The task was to find the biaxial strain in the (010) plane that brought the Fermi velocity of Ni3Au (Imm2) to 1.724 ×10⁵ m/s, within 0.006 ×10⁵ m/s. Calculations were done with PBEsol in Quantum ESPRESSO. The search was limited to the settings for which runs were possible, namely 0, +0.5, +1 and +1.5 %.

We started at +1.5 %, which gave 1.691 ×10⁵ m/s. With the first run at one end of the range and its value too low, the remaining settings all lay on one side. We ran +0.5 % next and obtained 1.764 ×10⁵ m/s. A linear estimate from the last two runs put the target near +1.05 %, so we ran at +1 %, the closest setting available. It gave 1.725 ×10⁵ m/s. This was within the tolerance, and the search ended after three runs.